Quantum ESPRESSO 7.5 calculations with PBEsol guide the search. The target is a density of 6.43 g/cm³ for Ga3InN4 (P3m1), within 0.01 g/cm³. We vary the strain along [0001] under uniaxial stress. Our data set gives results at -3, -2, -1 and 0 % only.

We begin with 0 %. This gives 6.39 g/cm³. Physics points the way here: stretching a crystal usually lowers its density. With the value too low, we pick -2 %. The result is 6.46 g/cm³. Fit a straight line to the last two points. It predicts the target at about -1.1 %. At -1 %, the nearest setting, we obtain 6.43 g/cm³. That is close enough to 6.43 g/cm³, and we stop here after three runs.

For reference, the table collects all runs in order.

| strain (%) | density (g/cm³) |
|---|---|
| 0 | 6.39 |
| -2 | 6.46 |
| -1 | 6.43 |